For NiAuSi4 (P4/mmm), we look for the pressure giving a change in volume per atom of -2.4 %, accepting results within 0.2 %. The calculations use PBE in VASP. Runs are possible at 1.5, 3, 4.5 and 6 GPa and at no other setting.

We start at 6 GPa, which gives -4.5 %. With the first run at the limit of the range giving too low a value, the remaining settings all lie on one side of it. Of these, 4.5 GPa is taken next. The result is -3.4 %. Drawing a straight line through the two most recent points suggests about 3.1 GPa. The closest setting that can be used is 3 GPa, yielding -2.4 %. This lies within the tolerance, so the search ends.